To answer at which share of Te replaced by S the lattice parameter b of MgTe (wurtzite) reaches 7.161 Å within 0.050 Å, runs with PBEsol in the unnamed code are carried out. Within this work, runs are possible at 0, 25, 50, 75 and 100 % and at no other settings.

The first run, at 50 %, gives 7.368 Å. This is too high, and a single run does not show which way to go, so a second run is made at 0 %. It gives 7.898 Å. Linear estimation from the last two runs gives about 70 %. Of the available settings, 75 % lies nearest, and it yields 7.167 Å. Here the tolerance is met, and the search stops after three runs in total.